**Adjustment of shear strain between [1-100] and [0001] to set the band gap of BN (wurtzite)**

The band gap of BN (wurtzite) was to be brought to 4.849 eV, within 0.005 eV, by choice of the shear strain between [1-100] and [0001]. The runs used PBEsol in GPAW. Only the settings 0, +1.5, +3 and +4.5 % were available for the runs.

The search began at 0 %, which gave 4.950 eV. With the first run already at the end of the available settings and its result too high, only one side was left to search. The run at +1.5 % followed and gave 4.936 eV. The right way, but not far enough: a run at +3 %, further along, gave 4.899 eV. From the last two runs, a linear estimate pointed to about +5.0 %. At +4.5 %, the nearest setting available, the result was 4.852 eV. The value lay within the tolerance, which ended the search.